Target density for Si11Ge5 (Pm): search over biaxial strain in the (001) plane

We search for the biaxial strain in the (001) plane that brings the density of Si11Ge5 (Pm) to 3.235 g/cm³, allowing 0.005 g/cm³, using MACE-MPA-0 in MACE 0.3.16. The available runs cover -1, -0.5, 0, +0.5 and +1 % and no other settings.

Starting from -1 %, the calculation returns 3.334 g/cm³. The current result is too high, and stretching a crystal usually lowers its density. The search accordingly continues with -0.5 % and obtains 3.309 g/cm³.

The straight line through the last two results meets the target at roughly +0.98 %. Running at the nearest setting, +1 %, gives 3.236 g/cm³. This is within the tolerance, so the search stops here.

The runs from this report are summarised below in the order they were made.

| strain (%) | density (g/cm³) |
|---|---|
| -1 | 3.334 |
| -0.5 | 3.309 |
| 1 | 3.236 |